# Screening crystals that contain platinum for a target longitudinal speed of sound

Here we search 11 crystals that contain platinum for a longitudinal speed of sound of 4.1 km/s, allowing 0.1 km/s either way. Every calculation is a PET-OMat-S run in UPET, made for one candidate before moving on.

The table lists the candidates together with their mean atomic masses, which are already known.

| candidate | structure | mean atomic mass (u) |
|---|---|---|
| CuAu2Pt3Sn6 | P-3m1 | 146.2 |
| NiPt | P4/mmm | 126.9 |
| LaPtBi | half-Heusler | 181.0 |
| FeCoPt2 | R-3m | 126.2 |
| Ti2Al3PtRu4 | R3m | 77.6 |
| FeNi6Pt | Cmcm | 75.4 |
| Co2Cu2Pt | R3m | 88.0 |
| Zr2CuPt | P4/mmm | 110.3 |
| MnCr2Ni2Pt3 | Cmmm | 107.7 |
| Pd3Pt2 | C2/m | 141.9 |
| Fe2NiPtB4 | Pm | 51.1 |

Among crystals that contain platinum, a higher mean atomic mass has mostly gone with a lower longitudinal speed of sound in earlier results, and this guides which candidate to try.

Take FeNi6Pt first. Its calculated longitudinal speed of sound is 5.3 km/s. The result is above the target. The next candidate should have a higher mean atomic mass, and FeCoPt2, at 126.2 u, gives 4.5 km/s. The straight line through the last pair of results reaches the target at a mean atomic mass of about 151.6 u. We therefore take CuAu2Pt3Sn6, whose mean atomic mass is 146.2 u, and find 3.3 km/s. A linear estimate from the last two results points to a mean atomic mass of roughly 132.9 u. Among those not yet tried, NiPt lies nearest with 126.9 u, and we obtain 4.5 km/s. A straight line through the last two results puts the target at a mean atomic mass of about 133.3 u. Of the candidates left, Pd3Pt2 (141.9 u) comes nearest, and it gives 4.0 km/s. The search is complete: Pd3Pt2 gives 4.0 km/s, found after five runs.